### Screening crystals that contain nickel by density

Among 11 crystals that contain nickel, we look for one with a density of 9.43 g/cm³, to within 0.30 g/cm³. Candidates are calculated one after another with PBEsol in VASP. The following table lists the mean atomic mass of the candidates, which is known beforehand.

| candidate | mean atomic mass (u) |
|---|---|
| CoNi3Si3Ge (Pm) | 49.0 |
| Zn3GaNi3Bi (Amm2) | 81.4 |
| Ni3Pt3Si2Ge (Pm) | 98.9 |
| MnFe2Ni2Pt3 (Pmm2) | 108.7 |
| In5Ni3Sn3Sb (Amm2) | 102.3 |
| NiAg9 (P-6m2) | 103.0 |
| Hf5Co4Ni (P4/mmm) | 118.7 |
| CaNi2O4 (I4_1/a) | 31.6 |
| LiNiAgTe2 (C2/m) | 85.7 |
| NiIr (P4/mmm) | 125.5 |
| MnFe2Ni3 (C2/m) | 57.1 |

Within crystals that contain nickel, earlier results show that candidates with a higher mean atomic mass mostly have a higher density. The next candidate is chosen accordingly. The first candidate is MnFe2Ni3. Its density comes out at 8.93 g/cm³. Too low, so a higher mean atomic mass is chosen: Zn3GaNi3Bi, at 81.4 u. Result: 9.33 g/cm³. The result is within the tolerance, so this is the crystal that was looked for.